The aim here is a minimum direct gap of 5.62 eV for CaO (rock salt), to within 0.01 eV, by adjusting the biaxial strain in the (001) plane. Each trial is a calculation with HSE06 in the unnamed plane-wave code. The atomic positions and cell shapes come from an earlier relaxation with PBE, a different method from the one used for the values themselves. The calculations can only be carried out at a fixed set of settings, namely 0, +1, +2 and +3 %.

The search opens at 0 %, with a result of 5.75 eV. The first run already used a setting at one end of the available range, and its result came out too high. That leaves only settings on one side to try, so the next run uses +1 %. It gives 5.74 eV. The direction was right and the step too small. At +2 %, further along, the result is 5.72 eV. The last step went the right way but not far enough, so the next run is at +3 %, further on. It gives 5.62 eV. The value now falls within the accepted range around the target, so the search is complete after four runs.